Which of 8 crystals of space group P4/m has an effective hole mass of 0.171 mₑ within 0.040 mₑ? To answer this, the effective hole mass was calculated candidate by candidate using PBE in GPAW 26.7.0. Earlier calculations give the following values of the minimum direct gap for the candidates.

| candidate | minimum direct gap (eV) |
|---|---|
| Sr2ZrSnO6 | 3.632 |
| Na2TaNbO6 | 2.231 |
| Li2SnPbI6 | 1.127 |
| Sr2HfSnO6 | 3.781 |
| Cs2CdSnI6 | 1.499 |
| Tl12Br8NF | 1.064 |
| Cs2GeSnI6 | 0.496 |
| Cs2SnPbI6 | 1.015 |

Among crystals of space group P4/m, a larger minimum direct gap has mostly gone with a larger effective hole mass in earlier results, and the selection was made accordingly. The calculation for Cs2GeSnI6, taken first, yields 0.079 mₑ. To raise the result, a candidate with a larger minimum direct gap was selected: Cs2SnPbI6, with 1.015 eV. It gives 0.154 mₑ. This crystal is the one sought, and the search ends after two runs.